Calculations with r2SCAN+rVV10 in VASP 6.6.1 were used to find the pressure giving TaS2 (CdI2 type) a density of 7.9 g/cm³, within 0.1 g/cm³. Only the settings 0, 2, 4 and 8 GPa were available for the runs.

The search began at 0 GPa, which gave 7.0 g/cm³. Because pressure raises the density and the value so far was too low, the setting 4 GPa was tried next. It gave 7.5 g/cm³. A straight line through the last two runs reached the target at about 7.2 GPa. The nearest setting available, 8 GPa, gave 7.9 g/cm³. The result fell within the tolerance, and no further runs were needed.

All runs described above are listed below in the order in which they were made.

| pressure (GPa) | density (g/cm³) |
|---|---|
| 0 | 7.0 |
| 4 | 7.5 |
| 8 | 7.9 |